Candidates: 11 crystals of space group R-3m. The formation energy of each is calculated in turn with PBEsol in GPAW until one reaches 0.2779 eV/atom within 0.0600 eV/atom. Candidate mean nearest-neighbour distances from earlier calculations are tabulated below.

| candidate | mean nearest-neighbour distance (Å) |
|---|---|
| Na6TeC | 2.7284 |
| BaCuCl2F2 | 2.3113 |
| Mg3ZnSn2O8 | 2.0040 |
| TaCo3 | 2.4652 |
| Zr2SiC | 2.4222 |
| V2CoRuSi2 | 2.3879 |
| Ti2Mo3 | 2.6594 |
| TiTaC2 | 2.1818 |
| VMoC2 | 2.1009 |
| MgHf2B6 | 2.0256 |
| V2SiC | 2.1581 |

The choice of candidate follows a trend seen in earlier results for crystals of space group R-3m. There, a larger mean nearest-neighbour distance mostly comes with a higher formation energy. BaCuCl2F2 is calculated first. Its formation energy is −1.7004 eV/atom. Since the value falls short of the target, Ti2Mo3 is chosen next for its larger mean nearest-neighbour distance of 2.6594 Å. Result: −0.1549 eV/atom. The last value is too low. Moving to a larger mean nearest-neighbour distance, the next candidate is Na6TeC, with 2.7284 Å. It gives 0.2387 eV/atom. The target of 0.2779 eV/atom is met by this crystal, and the search stops here.